Pressure and the volume per atom of Ge5Sn (P3m1): locating a target value

Find the pressure for which the volume per atom of Ge5Sn (P3m1) equals 24.47 Å³, within 0.10 Å³. The calculations use TPSS and run in VASP. Calculations are available only at 0, 1.5, 3 and 6 GPa.

The first run is at 0 GPa. It gives 25.73 Å³.

The value so far is too high. We know that pressure lowers the volume per atom. So the next setting is 3 GPa, on the side this points to. It gives 24.53 Å³.

That is within the tolerance, and no further run is needed.